Screening of crystals of three elements for a chosen band gap

Which of 12 crystals of three elements has a band gap of 4.7 eV, within 0.2 eV? To answer this, the band gap was calculated for one candidate at a time with G0W0@PBE in VASP 6.6.1. For every crystal, the structure entering these calculations had first been relaxed with PBEsol. For each candidate, the known mean atomic mass is given in the following table.

| candidate | mean atomic mass (u) |
|---|---|
| CaBrF (P4/nmm) | 46.3 |
| SrZn2P2 (P-3m1) | 56.1 |
| CdH2O2 (Cm) | 29.3 |
| AlIn3N4 (Pm) | 53.4 |
| Ba2PI (R-3m) | 108.1 |
| InB3N4 (P-43m) | 25.4 |
| Al2SbAs (Pmn2_1) | 62.7 |
| ZnGeN2 (R-3m) | 41.5 |
| Sc2GaN3 (Immm) | 33.6 |
| AlBiO3 (P4mm) | 56.8 |
| HfNiPb (half-Heusler) | 148.1 |
| HfTiO4 (Pc) | 48.4 |

Since, for crystals of three elements, a higher mean atomic mass has mostly been found together with a smaller band gap, this trend served as a guide for the choice.

To begin, AlBiO3 is taken, giving a band gap of 2.8 eV. Since the value falls short, a candidate with a lower mean atomic mass comes next. That is InB3N4 (25.4 u), which gives 4.6 eV. The search thus ends with this crystal, which meets the target within the tolerance.